### Selection from crystals of four elements by elastic constant C11

Which of 8 crystals of four elements has an elastic constant C11 of 281.60 GPa, within 7.00 GPa? To answer this, the elastic constant C11 was calculated for one candidate at a time with MACE-MPA-0 in MACE.

Each candidate's mean nearest-neighbour distance has been obtained in earlier calculations. The values are summarised in the following table.

| candidate | mean nearest-neighbour distance (Å) |
|---|---|
| Mg2ZrTiO6 (R3) | 1.9877 |
| LiAgBi2O6 (R3) | 2.1450 |
| Ba2LaRuO6 (R-3) | 2.1900 |
| Sr2ScRuO6 (Fm-3m) | 2.1528 |
| ZrAg2WS6 (R3) | 2.4227 |
| Al7Ni3WMo (P312) | 2.6129 |
| Al2GaIn4As7 (R3m) | 2.5565 |
| Zn2GaIn3O8 (R-3m) | 2.0695 |

Earlier results for crystals of four elements show that those with a larger mean nearest-neighbour distance mostly have a lower elastic constant C11. This trend guided the choice of candidates.

First in line is Zn2GaIn3O8, yielding 221.97 GPa.

Since the value falls short, a candidate with a smaller mean nearest-neighbour distance comes next. That is Mg2ZrTiO6 (1.9877 Å), which gives 282.47 GPa.

Hence this crystal is the one being looked for, and no further candidates need to be examined.